Finding the share of S replaced by Se that gives PbS (rock salt) a desired volume per atom

The question addressed here is at which share of S replaced by Se the volume per atom of PbS (rock salt) reaches 29.365 Å³, within 0.100 Å³, and it is answered by PBE calculations in VASP. Calculations are available only at 0, 25, 50, 75 and 100 %, so the answer can be given only in terms of these settings.

A first calculation at 100 % gives a value of 30.103 Å³. With the first run at one end of the range producing a value that was too high, only settings lying on one side were left to examine. Of these, 50 % came next, and the result was 28.676 Å³. From a straight line through the last two results, the target should be reached at about 74 %, and the run at the nearest available setting, 75 %, yields 29.399 Å³. Since this agrees with the target of 29.365 Å³ within the tolerance, no further runs are needed.